The question here: at what biaxial strain in the (11-20) plane does the in-plane stress of AlB3N4 (P3m1) reach 7.055 GPa, within 2.000 GPa? We answer it with PET-MAD-S 1.6 calculations in UPET 0.3.1. Only the settings -2, -1, +1 and +2 % can actually be computed here.

A first run at +2 % comes out at 14.929 GPa. So far the result is too high. We know that more stretching needs more tensile stress. That points us to -1 %, and this run gives -8.311 GPa. A straight line through the last two runs reaches the target at about +1.0 %. The nearest available setting is +1 %, and it gives 7.800 GPa. That meets the target, so we stop after three runs.